Which biaxial strain in the (0001) plane gives MgCN2 (R-3m) an elastic constant C33 of 404 GPa? We accept any result within 3 GPa. To find out, we run PBEsol calculations in Quantum ESPRESSO. Keep in mind that only a few settings are available. They are -1.2, 0, +1.2 and +2.4 %.

We begin at 0 %. The first run gives 382 GPa. This value is too low. One run does not tell us which way to go. So we make a second run at +1.2 %, which gives 361 GPa. The last two runs define a straight line. That line hits the target near -1.3 %. We run at -1.2 %, the nearest setting, and obtain 405 GPa. This value lies within the tolerance. The search ends after three runs.